# Screening crystals of space group R3m by maximum zone-centre phonon frequency without LO shift: a guide for beginners

Our question is which of 12 crystals of space group R3m has a maximum zone-centre phonon frequency without LO shift of 278.5 cm⁻¹, allowing a tolerance of 20.0 cm⁻¹. We calculate the maximum zone-centre phonon frequency without LO shift with PET-OMat-S in UPET 0.3.1, one candidate after another.

For each candidate we also know the bulk modulus from previous calculations. These values are collected in the following table.

\begin{tabular}{lr}
\hline
candidate & bulk modulus (GPa) \\
\hline
AlIn6Sb5As2 & 40.55 \\
BaHfCCl & 67.17 \\
Al3Ga2As2P3 & 72.53 \\
TiSiC2 & 171.97 \\
Si3Ge5Sn2 & 57.72 \\
TiVMoC2 & 225.33 \\
ZnAl4As4Se & 63.55 \\
ZrVSiC & 152.12 \\
SiGePb2 & 43.12 \\
Hg5Te2S3 & 40.03 \\
Zn3Cd5Se7S & 48.46 \\
Al3Ga4Sb7 & 47.13 \\
\hline
\end{tabular}

A helpful pattern comes from earlier results for crystals of space group R3m: when the bulk modulus is higher, the maximum zone-centre phonon frequency without LO shift is mostly higher too. We use this to decide where to look. A first calculation for Al3Ga2As2P3 gives 440.0 cm⁻¹. To bring the value down toward the target, we pick a crystal with a lower bulk modulus, namely Hg5Te2S3 with 40.03 GPa. It yields 251.1 cm⁻¹. From a linear estimate based on the last two results, the target lies at a bulk modulus of about 44.74 GPa. Among those left, SiGePb2 is nearest (43.12 GPa) and gives 274.1 cm⁻¹. That is close enough to 278.5 cm⁻¹, which makes this crystal the one we wanted. We needed three runs to find it.